Finding a crystal with a given maximum zone-centre phonon frequency without LO shift among crystals of space group Cmm2

This example searches among 11 crystals of space group Cmm2. The goal is a maximum zone-centre phonon frequency without LO shift of 196 cm⁻¹, within 20 cm⁻¹. Each run calculates one candidate with SevenNet-0 in SevenNet 0.13.0.

We already know the volume per atom of every candidate from earlier calculations. The values are as follows.

| candidate | volume per atom (Å³) |
|---|---|
| CdPb3Te2S2 | 30.521 |
| Ti2IrRuO8 | 10.959 |
| CuSn2O3 | 17.892 |
| TiTaW2 | 16.705 |
| Co13Rh3 | 11.393 |
| Zr3TaGe2C2 | 20.221 |
| TiIr2RuO8 | 10.926 |
| HfTi2WO8 | 11.635 |
| HfTi2NbO8 | 11.636 |
| ZrTi2TaO8 | 11.762 |
| Al5Cu4Ag3 | 15.348 |

Earlier results for crystals of space group Cmm2 show that those with a larger volume per atom mostly have a lower maximum zone-centre phonon frequency without LO shift. We use this to choose the next candidate. Start with Al5Cu4Ag3. Its maximum zone-centre phonon frequency without LO shift is 356 cm⁻¹. The value is above the target. The next candidate should have a larger volume per atom. We take Zr3TaGe2C2, whose volume per atom is 20.221 Å³. The result is 666 cm⁻¹. The value for Zr3TaGe2C2 went away from the target. The volume per atom is clearly not the only factor. The search continues. We are too high. A crystal with a larger volume per atom should help. CdPb3Te2S2 has 30.521 Å³ and gives 203 cm⁻¹. The search ends here, since this crystal is the one we looked for.